Which of 12 crystals of space group Pm-3m has a mean nearest-neighbour distance of 2.6921 Å, within 0.0300 Å? To find out, the mean nearest-neighbour distance is calculated with PBEsol in Quantum ESPRESSO 7.5, one candidate at a time.

The mean atomic mass of every candidate is already known and listed below.

```
candidate  mean atomic mass (u)
K3AgBr4                    68.1
Ca3SnSe                    63.6
K3AuO                      66.1
Y4SeS3                     66.3
K3LiF4                     25.0
Na4ICl3                    40.7
ScGa3N4                    38.8
KLi3F4                     17.0
CdSn3S4                    74.6
Ba3SbN                    109.6
Sc3CdC                     51.9
Y3ScS4                     55.0
```

Among crystals of space group Pm-3m, a higher mean atomic mass has mostly gone with a larger mean nearest-neighbour distance in earlier results, and the search uses this to pick candidates.

Calculated first, K3AuO yields a mean nearest-neighbour distance of 2.8035 Å. The result is too high. Aiming lower, we pick a candidate with a lower mean atomic mass, namely Y3ScS4 with 55.0 u, and obtain 2.6971 Å. This is the crystal the search was looking for, found after two runs.